Which pressure gives NbReTe2S2 (P-6m2) a change in volume per atom of −3.1 %, within 0.3 %? To find out, we ran PBE+D3(BJ) calculations in VASP at several settings. The available settings for this search are 1, 2, 3 and 4 GPa, so the answer has to be taken from these alone.

A first calculation at 3 GPa gives a value of −5.3 %. This is too low, and a single run does not show which way to go. A second run at 2 GPa gives −3.8 %. That moved in the right direction, though not far enough. Continuing to 1 GPa gives −2.1 %. Since the settings 1 GPa and 2 GPa are neighbours and their results bracket the target of −3.1 % without either falling within the tolerance, no available setting satisfies the requirement. The closest is 2 GPa, which gives −3.8 %. A straight-line estimate puts the target at about 1.6 GPa.

All runs discussed so far are summarized in the following table, listed in the sequence in which they were carried out.

| pressure (GPa) | change in volume (%) |
|---|---|
| 3 | −5.3 |
| 2 | −3.8 |
| 1 | −2.1 |